Goal: among 12 crystals of space group R3m that contain carbon, find one whose mean nearest-neighbour distance is 1.7226 Å within 0.0200 Å. Method: PET-MAD-S 1.6 calculations in UPET 0.3.1, one candidate after another. The mean atomic mass is known for all candidates and is given below.

| candidate | mean atomic mass (u) |
|---|---|
| HfMoCN | 75.11 |
| Si6SnC7 | 26.52 |
| Si7Ge3C4 | 33.04 |
| Zr2Si3C5 | 32.68 |
| TiNbSiC | 45.22 |
| Sb2CS | 71.90 |
| Si5Ge5Sn2C2 | 54.64 |
| HfNb3WC5 | 70.11 |
| LiCNO | 12.24 |
| HfWMoC2 | 96.46 |
| Sn2C3 | 54.69 |
| HfMoSiC | 78.63 |

Earlier results for crystals of space group R3m that contain carbon show that those with a higher mean atomic mass mostly have a larger mean nearest-neighbour distance. This rule guides the choice of the next candidate.

We start with TiNbSiC, which gives 2.2799 Å. This is too high, so the next candidate should have a lower mean atomic mass. We take LiCNO, whose mean atomic mass is 12.24 u. It gives 1.4299 Å. From the last two results, a straight line points to a mean atomic mass near 23.60 u. Si6SnC7 is nearest among those left, with 26.52 u, and gives 1.8969 Å. The search ends here without a match. From the results so far and the rule that guided the search, the wanted crystal should have a mean atomic mass between 12.24 u and 26.52 u. None of the untried candidates falls in that range. The closest result was that of Si6SnC7, at 1.8969 Å.